This search asks which biaxial strain in the (0001) plane gives NaS (P6_3/mmc) a band gap of 1.30 eV, to within 0.01 eV. Each step is a PBE calculation in SIESTA. Each candidate setting must come from this list: 0, +1, +2 and +3 %.

The first run, at 0 %, gives 1.22 eV. The search starts at an extreme setting, and the value there is too low. That leaves only one direction to go. Setting +1 % comes next and yields 1.26 eV.

A straight line through the last two runs reaches the target at about +2.0 %. The nearest available setting is +2 %, and it gives 1.30 eV. This result lies close enough to the target of 1.30 eV, and the search ends after three runs.